We sought the biaxial strain in the (0001) plane at which the maximum zone-centre phonon frequency without LO shift of BN (P6_3/mmc) reaches 1388 cm⁻¹, within 8 cm⁻¹, using rVV10 calculations in the unnamed code. Runs are available at -1, 0, +1 and +2 % and at no other settings.

At 0 %, the calculated value is 1330 cm⁻¹.
This is too low, and since a single run does not indicate which direction to take, a second run was performed at −1 %. It gives 1386 cm⁻¹.
This meets the target within the tolerance, and the search is therefore complete.